Calculations with PBE in GPAW 26.7.0 determine which biaxial strain in the (001) plane brings the strain normal to the plane of NbCoRuMo (Pmmm) to -1.526 %, within 0.300 %. The settings at which a run can be performed are -2.4, -1.2, +1.2 and +2.4 %, and no intermediate values are available.

At +2.4 %, the first calculation yields -3.627 %. +1.2 % is chosen next because the value so far is too low and a crystal that is stretched in a plane usually gets thinner across it. It gives -1.734 %. The value is within the tolerance. The search ends.